The search covers 9 crystals that contain magnesium. Target: an effective electron mass of 0.17 mₑ, within 0.01 mₑ. Each run is one PBE calculation in GPAW 26.7.0 with local orbitals for one candidate.

Here is the minimum direct gap for each candidate, taken from earlier calculations.

| candidate | minimum direct gap (eV) |
|---|---|
| MgZn5Cd2S8 (P3m1) | 1.58 |
| Mg3Cd5Te8 (Cm) | 1.11 |
| MgHg3Sn2Se8 (C2) | 0.43 |
| Mg2Cd3TeSe4 (Cm) | 1.03 |
| MgZn5Cd2Se8 (P3m1) | 0.87 |
| MgZnSeS (P3m1) | 1.61 |
| Mg2Cd2P2BrCl (C2) | 1.98 |
| Mg2TeS (P-4m2) | 1.74 |
| MgZn5Cd2Te8 (P3m1) | 0.89 |

Earlier results for crystals that contain magnesium give a useful rule. A larger minimum direct gap mostly comes with a larger effective electron mass. So the minimum direct gap guides the choice.

We calculate MgHg3Sn2Se8 first. It gives 0.07 mₑ. The result is below the target. Next: a crystal with a larger minimum direct gap, namely Mg2Cd3TeSe4 (1.03 eV). Result: 0.11 mₑ. A straight line through the last two results puts the target at a minimum direct gap of about 1.93 eV. Of the remaining candidates, Mg2Cd2P2BrCl comes nearest (1.98 eV). It gives 0.23 mₑ. From a straight line through the two most recent points, a minimum direct gap of about 1.51 eV is expected to meet the target. Among those left, MgZn5Cd2S8 (1.58 eV) is nearest, and its result is 0.17 mₑ. The result is within the tolerance of the target. We have found the crystal.